# Finding the pressure at which W (bcc) reaches a target mean nearest-neighbour distance

We now ask at which pressure the mean nearest-neighbour distance of W (bcc) reaches 2.7241 Å, to within 0.0010 Å, and we answer this with calculations using EAM in LAMMPS 22 Jul 2025. The calculations, however, can be carried out only at 0, 3, 6 and 9 GPa, so any answer has to come from among these settings.

Starting at 0 GPa, we obtain 2.7408 Å.

To correct a value that is too high, we use the fact that pressure usually brings the atoms closer together. It points to 3 GPa as the next setting, for which we find 2.7322 Å.

By a linear estimate from the last two runs, the target should lie at about 5.8 GPa. The run at 6 GPa, the nearest setting available, gives 2.7240 Å.

The result therefore lies close enough to the target of 2.7241 Å, and we stop after three runs.